# Locating the shear strain between [110] and [001] at which SiGe (zinc blende) attains a target mean nearest-neighbour distance

We determine the shear strain between [110] and [001] at which the mean nearest-neighbour distance of SiGe (zinc blende) reaches 2.3721 Å within 0.0010 Å, using r2SCAN calculations in the unnamed plane-wave code. Calculations are available only at the following settings: 0, +1.8, +3.6 and +5.4 %.

The search starts at +3.6 %, giving 2.3809 Å. The result is above the target. A single run does not indicate the direction, so +5.4 % is tested next, giving 2.3714 Å.

This lies within the tolerance, and the search ends. Interpolation between runs gives exactly 2.3721 Å at about +5.27 %.